Finding the biaxial strain in the (0001) plane that gives ScFeBi2O6 (R3) a target density

For ScFeBi2O6 (R3), find the biaxial strain in the (0001) plane that gives a density of 7.675 g/cm³, to within 0.020 g/cm³. You compute each setting with PBEsol in VASP. Only the settings -2.4, -1.2, 0, +1.2 and +2.4 % are available for runs.

At 0 %, the first calculation yields 7.891 g/cm³. The current value is too high. From physics we know that stretching a crystal usually lowers its density, so +2.4 % is the sensible next choice. It yields 7.668 g/cm³. The value is within the tolerance, and the search ends after two runs. The interpolated setting for exactly 7.675 g/cm³ is about +2.32 %.